Choice of pressure for a target band gap of SrSnBr4 (P4/nmm)

The aim is to find the pressure at which the band gap of SrSnBr4 (P4/nmm) reaches 3.91 eV, within 0.01 eV. Calculations with PBE0@PBE in GPAW are used. The calculations use structures relaxed with r2SCAN+rVV10. The available settings are limited to 0, 1, 2, 3 and 4 GPa.

The run at 0 GPa comes first and gives 4.11 eV.

With the value of the first run too high at the extreme setting, the search can proceed in one direction only. It continues with 1 GPa, giving 4.03 eV.

The step was too small. Going further, to 2 GPa, gives 3.95 eV.

The change went the right way but fell short, so the next run is at 3 GPa, giving 3.89 eV.

Settings 2 GPa and 3 GPa are neighbours, and their results lie on either side of the target, 3.91 eV. Neither is within tolerance, so no setting qualifies. The closest result is 3.89 eV, for 3 GPa, and a straight line between the two reaches the target at about 2.7 GPa.